Target: maximum zone-centre phonon frequency without LO shift of 649.24 cm⁻¹ (tolerance 20.00 cm⁻¹). Candidates: 12 crystals that contain indium. Method: PET-OMat-S+D3(BJ), UPET 0.3.1, one candidate per run.

Table: bulk modulus per candidate, from earlier calculations.

```
candidate	structure	bulk modulus (GPa)
GaIn2As2P	I-4m2	61.3
ScAlIn2N4	R3m	193.9
YInTe2Cl2	Pc	15.3
In3Sb3Te5Se4	Cm	35.7
In6Te3Se2S	Cm	26.5
Al2Ga5InSb8	Cm	50.1
Ga3In3Te4Se2	Cm	22.4
In4SbP3	P-43m	55.7
GaIn3Te4	P3m1	25.5
GaIn5P6	Pm	66.6
LiMg6InO8	P4/mmm	154.4
Al2Ga2InSb5	R3m	49.6
```

In earlier results for crystals that contain indium, bulk modulus and maximum zone-centre phonon frequency without LO shift mostly rise together: a higher bulk modulus means a higher maximum zone-centre phonon frequency without LO shift. This informs which candidate is tried.

1. First calculated: Ga3In3Te4Se2, with a maximum zone-centre phonon frequency without LO shift of 267.16 cm⁻¹.
2. The value is too low. LiMg6InO8, whose bulk modulus is higher at 154.4 GPa, is calculated next and gives 662.95 cm⁻¹.

Search complete: this crystal meets 649.24 cm⁻¹.